Which of 11 crystals that contain lead has an effective hole mass of 1.52 mₑ, within 0.05 mₑ? The effective hole mass is calculated for one candidate at a time, with r2SCAN in VASP. Listed below, for each candidate, is the band gap as obtained in earlier calculations.

```
candidate              band gap (eV)
LaTiAlPbO6 (P4_2/mmc)          2.521
RbPbBr3 (Pnma)                 3.219
BaPbO2 (P4/mmm)                0.936
Sc2TiPbO6 (R32)                1.712
ZrPbN2 (P4/nmm)                0.993
Nb2Pb3O8 (C2)                  3.466
Cd2SnPb2S5 (R3m)               0.751
CdSnPbS3 (P3m1)                0.660
CdPbSe2 (I4/mcm)               0.331
Pb2CBr2O3 (P4/mbm)             3.242
Ba4Sn3PbS8 (P1)                1.977
```

For crystals that contain lead, earlier results indicate that the band gap and the effective hole mass mostly rise together. Candidates were therefore chosen on this basis.

The calculation for the first candidate, CdPbSe2, yields 0.29 mₑ. With the result too low, ZrPbN2 is taken next, as its band gap of 0.993 eV is larger. It gives 0.29 mₑ. The last value lies below the target. Moving to a larger band gap, Ba4Sn3PbS8 (1.977 eV) is calculated, and 0.59 mₑ is obtained. Since the value is too low, a candidate with a larger band gap is chosen. LaTiAlPbO6 (2.521 eV) gives 0.89 mₑ. A crystal with a larger band gap is required, as the last value is too low. RbPbBr3, whose band gap is 3.219 eV, yields 1.51 mₑ. The target of 1.52 mₑ is matched within the tolerance by this crystal, and the search was closed after five runs.